Which of 10 crystals that contain germanium has a mean nearest-neighbour distance of 2.607 Å, within 0.030 Å? We calculated the mean nearest-neighbour distance with rSCAN in VASP, one candidate at a time. The mean atomic mass of each candidate is already known and is listed below.

| candidate | structure | mean atomic mass (u) |
|---|---|---|
| ZnGeN2 | P3m1 | 41.5 |
| CoNi2PtSi2Ge2 | Pm | 71.6 |
| Si3GeO8 | C2/m | 23.7 |
| SiGe7 | Cm | 67.1 |
| SiGe | R-3m | 50.4 |
| TaGe | zinc blende | 126.8 |
| ZrTi2Si2Ge | Cmmm | 52.6 |
| Pd4GeSn | P-6m2 | 102.8 |
| GeO2 | R32 | 34.9 |
| Mg2Ge | antifluorite | 40.4 |

For crystals that contain germanium, earlier results indicate that the mean nearest-neighbour distance is mostly larger where the mean atomic mass is higher. The search made use of this relation.

The first candidate, Si3GeO8, gives a mean nearest-neighbour distance of 1.772 Å. With the value below the target, the search moved to Pd4GeSn, a crystal with a higher mean atomic mass (102.8 u), which gives 2.628 Å. This agrees with the target of 2.607 Å within the tolerance, so this crystal is the one sought, identified after two runs.